We look for the share of Al replaced by Ta that brings the volume per atom of AlB2 (P6/mmm) to 8.719 Å³, within 0.030 Å³, using PET-OMAD-S calculations in UPET. Only the settings 0, 33.3, 66.7 and 100 % are available for calculation.

A first calculation at 66.7 % yields 8.896 Å³. Too high. To find the direction, we add a run at 0 % and obtain 8.455 Å³. Drawing a straight line through the two latest points puts the target near 40 %. At 33.3 %, the nearest setting we can use, the value is 8.740 Å³. This result lies close enough to the target of 8.719 Å³, and the search ends after three runs.